We search among 16 crystals of three elements for one with a maximum instantaneous d-shell moment of 0.79 μB. A difference of 0.06 μB is allowed. Each candidate is calculated in turn with PBEsol+DMFT in w2dynamics 1.1.5 on the bands of Quantum ESPRESSO 7.5. The atomic positions and cells had been relaxed with r2SCAN before these runs. The calculations assume a paramagnet at 600 K.

The maximum lasting d-shell moment of every candidate is known from earlier calculations. Here they are.

```
candidate         structure  max. lasting moment of a d shell (μB)
Ti3PO2                P-3m1                                   0.39
BaPd3O4                Cmmm                                   0.01
Cu3SbS4                Pmm2                                   0.01
HfCuN2                 P3m1                                   0.02
TiVO4                I4_1md                                   0.78
Al4CuRu                C2/m                                   0.04
SrRuO3     cubic perovskite                                   1.07
Al2FeNi5             I4/mmm                                   2.21
TiRuTe         half-Heusler                                   0.03
In2Ni3Sn             P6/mmm                                   0.07
Ga2Ni9Ge              P-3m1                                   0.15
Ni2Pt2W                C2/m                                   0.10
Ti4C3O                 Cmmm                                   0.07
TiV3N4                Pm-3m                                   0.62
TiCoGe                P-62m                                   0.29
Co3PtSi4                 R3                                   0.10
```

Among crystals of three elements, a larger maximum lasting d-shell moment mostly goes with a larger maximum instantaneous d-shell moment. Earlier results show this. It guides our choice. We begin with TiVO4 and obtain 1.57 μB. Too high. We need a smaller maximum lasting d-shell moment, so we take BaPd3O4 (0.01 μB). It gives 0.77 μB. The result is close enough to 0.79 μB, and the search stops here.